Problem: find the biaxial strain in the (001) plane for which the band gap of InBi3Se3S3 (R3m) equals 0.606 eV within a tolerance of 0.010 eV. Calculations use PBE+D3(BJ) in Quantum ESPRESSO. Consider only -2, -1, 0, +1 and +2 %, since runs at any other setting are not possible here.

A first calculation at 0 % gives 0.456 eV. The first value lies below the target. A second run at -1 % is needed to find the direction, and it yields 0.527 eV. A straight line through the last two runs reaches the target at about -2.1 %. The nearest available setting is -2 %, which gives 0.608 eV. This meets the target of 0.606 eV within the tolerance. The search ends after three runs.